The task is to find, among 15 crystals that contain tin, a crystal whose effective electron mass is 0.16 mₑ, allowing a deviation of 0.02 mₑ. We calculate the candidates one after another with PBEsol in the unnamed plane-wave code.

Earlier calculations have already given the minimum direct gap of every candidate. These values are collected in the following table.

| candidate | minimum direct gap (eV) |
|---|---|
| Ti2SnPb3O9 (Pmm2) | 1.999 |
| Ba3ZrSn2O9 (P4/mmm) | 1.867 |
| SiSnN2O (Cc) | 2.418 |
| Hf4SiGeSn2O16 (P-4m2) | 3.281 |
| Ba3Hf2SnO9 (P4/mmm) | 2.924 |
| Lu2Sn2O7 (C2/m) | 2.626 |
| SnSiO4 (C2/m) | 2.701 |
| Si3SnO8 (R3m) | 3.226 |
| Sn2Sb2O7 (Fd-3m) | 2.261 |
| Ge2SnN4 (R3m) | 0.994 |
| CdSnO3 (R3c) | 0.763 |
| NaGaSnS4 (I-4) | 2.390 |
| Sn3N4 (I-43d) | 0.297 |
| BaSrHfSnO6 (P4/nmm) | 2.559 |
| SrCaSn2O6 (Amm2) | 2.266 |

To choose among the candidates, we can draw on earlier results for crystals that contain tin. In these, crystals with a larger minimum direct gap mostly have a larger effective electron mass.

We begin with NaGaSnS4. Its effective electron mass comes out as 0.36 mₑ. The result exceeds the target. Following the rule of thumb, we move to a smaller minimum direct gap and calculate Ge2SnN4, whose minimum direct gap is 0.994 eV. The result is 0.15 mₑ. With this result we have found the crystal we were looking for, and no further candidates need to be examined.